The question is which of 10 crystals of four elements has a Debye temperature of 218 K, within 20 K. It is answered by calculating the Debye temperature of the candidates one by one, with PET-OMat-S+D3(BJ) in UPET 0.3.1. The mean nearest-neighbour distance of each candidate is known from earlier calculations and is listed in the following table.

```json
[
  {"candidate": "Sc2AlIn2N5 (Cm)", "mean nearest-neighbour distance (Å)": 2.174},
  {"candidate": "Cs2Ca2BrCl5 (I4/mmm)", "mean nearest-neighbour distance (Å)": 2.936},
  {"candidate": "Sc4AlInN6 (Cmmm)", "mean nearest-neighbour distance (Å)": 2.162},
  {"candidate": "Cd5TeSeS3 (Imm2)", "mean nearest-neighbour distance (Å)": 2.598},
  {"candidate": "Sc6AlInN8 (Pmmm)", "mean nearest-neighbour distance (Å)": 2.173},
  {"candidate": "Al2CuAgTe4 (I-42m)", "mean nearest-neighbour distance (Å)": 2.599},
  {"candidate": "AlIn3Sb2P2 (Amm2)", "mean nearest-neighbour distance (Å)": 2.562},
  {"candidate": "GaInBiAs (R3m)", "mean nearest-neighbour distance (Å)": 2.581},
  {"candidate": "CdMoSiO6 (P312)", "mean nearest-neighbour distance (Å)": 1.871},
  {"candidate": "In2B3PN4 (Imm2)", "mean nearest-neighbour distance (Å)": 1.833}
]
```

For crystals of four elements, the mean nearest-neighbour distance and the Debye temperature have mostly moved in opposite directions in earlier results: a larger mean nearest-neighbour distance went with a lower Debye temperature. The next candidate is chosen on this basis.

First, In2B3PN4 is calculated, and a value of 609 K is found. The result lies above the target. For this reason AlIn3Sb2P2 is taken next, as its mean nearest-neighbour distance is larger (2.562 Å). A value of 248 K is obtained. From the last two results, a straight line suggests a mean nearest-neighbour distance of about 2.623 Å. The candidate closest to this is Al2CuAgTe4, with 2.599 Å, and a value of 194 K is found. The value is too low. The next candidate is therefore GaInBiAs, whose mean nearest-neighbour distance of 2.581 Å is smaller, and 199 K is found for it. With this crystal the target is reached, so no further candidates need to be calculated.